The maximum zone-centre phonon frequency without LO shift of ZrS2 (single layer) depends on the biaxial strain in its plane. The setting at which it reaches 319.2 cm⁻¹, within 1.0 cm⁻¹, is located here by calculations with PBE in GPAW 26.7.0. Only the settings -2, -1, 0, +1 and +2 % are accessible to calculation.

The initial run is made at 0 %. It gives 333.8 cm⁻¹. The value exceeds the target. One run alone does not indicate the direction of change, so a further run follows at +1 %, giving 326.3 cm⁻¹. According to a straight line through the last two points, the target lies at about +1.9 %. Of the available settings, +2 % is nearest. It yields 318.8 cm⁻¹. It agrees with the target of 319.2 cm⁻¹ within the tolerance, which concludes the search.